# Search among crystals that contain potassium for a given maximum zone-centre phonon frequency without LO shift

The question here is which of 11 crystals that contain potassium has a maximum zone-centre phonon frequency without LO shift of 1127.82 cm⁻¹, within 40.00 cm⁻¹. I calculated the maximum zone-centre phonon frequency without LO shift for one candidate at a time with MACE-MPA-0 in MACE.

For each candidate, the mean nearest-neighbour distance was already available from earlier calculations. These values are as follows.

| candidate | structure | mean nearest-neighbour distance (Å) |
|---|---|---|
| K2CaTiO4 | Pmm2 | 2.23 |
| K2PdF4 | I4/mmm | 2.29 |
| KNa2LiO2 | I4mm | 2.15 |
| KTiBiO4 | P4/nmm | 2.12 |
| KLaC2O6 | C2/m | 1.57 |
| KLaZnH6 | P3m1 | 1.99 |
| KHf2BiSe6 | P4/mmm | 2.79 |
| KMgBO3 | P6_3/mmc | 1.74 |
| KFe2Hg9 | P6/mmm | 2.91 |
| KCeTiO4 | P4/nmm | 2.10 |
| K4BiPO5 | Amm2 | 2.19 |

In earlier results for crystals that contain potassium, those with a larger mean nearest-neighbour distance mostly had a lower maximum zone-centre phonon frequency without LO shift. I relied on this when choosing the next candidate.

1. I began with KTiBiO4, which gave 852.16 cm⁻¹.
2. With the result too low, a smaller mean nearest-neighbour distance was called for, and KMgBO3 (1.74 Å) came next, giving 1112.30 cm⁻¹.

Its value matches the target of 1127.82 cm⁻¹ within the tolerance, so this is the crystal I was looking for.